The aim is to find, among 15 crystals of space group P4/mmm, one with a maximum zone-centre phonon frequency without LO shift of 137.93 cm⁻¹, within 30.00 cm⁻¹. We calculate the maximum zone-centre phonon frequency without LO shift for one candidate at a time with r2SCAN in the unnamed plane-wave code. Here is the volume per atom for each candidate, taken from earlier calculations.

| candidate | volume per atom (Å³) |
|---|---|
| CuIr2W | 13.97 |
| YInN2 | 13.76 |
| In2ICl | 38.35 |
| CaCuO2 | 11.62 |
| Sr2HfTiO6 | 12.94 |
| ScAl2GaN4 | 9.44 |
| SrGe2PbO6 | 11.17 |
| Al5Co4Pt | 11.90 |
| CoNiSn2 | 15.30 |
| TiCu | 14.02 |
| Cu2AgRu | 13.49 |
| Ba2TiPbO6 | 14.25 |
| Ta3GaRu2 | 16.13 |
| Mn6NiPtN2 | 10.18 |
| NaSc2AgTe4 | 26.66 |

Among crystals of space group P4/mmm, a larger volume per atom has mostly gone with a lower maximum zone-centre phonon frequency without LO shift in earlier results, and the search uses that as a guide.

First up is CaCuO2. Its maximum zone-centre phonon frequency without LO shift comes out at 600.88 cm⁻¹. Too high. We move to a larger volume per atom and try NaSc2AgTe4 (26.66 Å³), which gives 236.99 cm⁻¹. The result is above the target, so the next candidate should have a larger volume per atom. In2ICl, with 38.35 Å³, comes out at 75.59 cm⁻¹. After three runs, the search ends without a match. Going by the results so far and the rule behind the search, the crystal we want should have a volume per atom between 26.66 Å³ and 38.35 Å³, but none of the untried candidates falls in that range. The nearest result was In2ICl's, at 75.59 cm⁻¹.